### A search through crystals of two elements for a specific density

We have 14 crystals of two elements and want the one whose density is 10.3 g/cm³, give or take 0.5 g/cm³. Each candidate is calculated separately with PBEsol in GPAW. The table below gives the known mean atomic mass of each candidate.

```
candidate     structure  mean atomic mass (u)
MoAs          NiAs type                  85.4
PtPb4              Ccce                 204.8
Rb2O       antifluorite                  62.3
Cd3Ni        Cu3Au type                  99.0
LiPt            WC type                 101.0
LiMg              P-3m1                  15.6
InP           NiAs type                  72.9
HfTa3             P-6m2                 180.3
K3Li              Fm-3m                  31.1
NiAg2              Immm                  91.5
TiAl2              Cmmm                  33.9
Ti3Al            I4/mmm                  42.6
Si3C               Pmma                  24.1
AgS                C2/c                  70.0
```

Earlier results for crystals of two elements show that those with a higher mean atomic mass mostly have a higher density. That is a useful guide when choosing the next candidate. The first candidate is K3Li, and its density comes out at 0.9 g/cm³. To bring the value up, the next candidate needs a higher mean atomic mass. That is LiPt, with 101.0 u, which gives 12.3 g/cm³. Drawing a straight line through the last two points, the target sits near a mean atomic mass of 88.7 u. The closest remaining crystal is NiAg2, at 91.5 u, which gives 10.5 g/cm³. So this crystal is the one, found after three runs.